In this exercise we search among 12 crystals that contain aluminium for one whose effective electron mass is 0.392 mₑ within 0.030 mₑ. Each candidate is calculated in turn with r2SCAN in VASP 6.6.1.

We start from what earlier calculations have already established, namely the minimum direct gap of each candidate, given in the table that follows.

```
candidate,structure,minimum direct gap (eV)
ScAl2CNO,R-3m,0.9
ScAlN2,C2/m,2.1
Al8As5P3,P2,1.8
AlIn3N4,Pc,0.8
AlIn4As5,R3m,0.4
Al3AsPN,Imm2,0.9
Al3Sb2As,I-4m2,1.3
Y3Al2BN6,P3m1,2.3
AlBN2,Cm,3.3
AlIn2AsP2,I-4m2,1.4
La2ScAlO6,I4/m,4.0
ScAl2GaO6,P-3m1,4.1
```

The search is guided by a trend seen in earlier results for crystals that contain aluminium. In these, the ones with a larger minimum direct gap mostly have a larger effective electron mass as well. We start with Al8As5P3, for which the calculation gives 0.311 mₑ. The value lies below the target, so the next candidate should have a larger minimum direct gap. We take ScAlN2, with 2.1 eV, and obtain 0.385 mₑ. With this result the search ends, since the crystal matches the target of 0.392 mₑ.